The runs below seek the pressure at which GaInO3 (P6_3/mmc) has a volume per atom of 11.247 Å³, within 0.020 Å³. All of them were carried out with LDA in GPAW. Runs can be carried out at 0, 3, 6 and 9 GPa and at no other settings.

At 0 GPa, the starting point, the calculation yields 11.408 Å³. The value so far was too high, and since pressure lowers the volume per atom, the search moved to 6 GPa, which gave 11.107 Å³. According to a linear estimate based on the last two runs, the target is reached at about 3.2 GPa. The nearest available setting is 3 GPa, where the result is 11.250 Å³. This is within the tolerance of the target, so the search ended here after three runs.